## Solving for strain along [010] under uniaxial stress at a prescribed volume per atom of CoWP (Pnma)

We seek the strain along [010] under uniaxial stress that brings the volume per atom of CoWP (Pnma) to 12.39 Å³, within 0.01 Å³, using PW91 calculations in SIESTA. Restriction: the setting is limited to 0, +1, +2 and +3 %.

First result, at 0 %, is 12.34 Å³.

The value is too low. Given that stretching a crystal usually gives it more volume, the appropriate next setting is +1 %. The run with +1 % gives 12.39 Å³. This is within the tolerance, and the search ends.